# Which strain along [1-100] under uniaxial stress gives Sc2GaInO6 (R3) the minimum direct gap I wanted

The question is at which strain along [1-100] under uniaxial stress the minimum direct gap of Sc2GaInO6 (R3) reaches 4.652 eV, within 0.007 eV. I answered it with HSE03 calculations in the unnamed code. The structures were relaxed beforehand with r2SCAN, not with the method used for these values. Keep in mind that I can only compute at -1.5, 0, +1.5 and +3 %.

My first run was at 0 %, which gives 4.708 eV. That is too high, and one run doesn't tell me which way to go, so I made a second run at +1.5 %. It gives 4.651 eV. With 4.651 eV at +1.5 %, the target of 4.652 eV is met after two runs. For exactly 4.652 eV, interpolation between the runs gives about +1.47 %.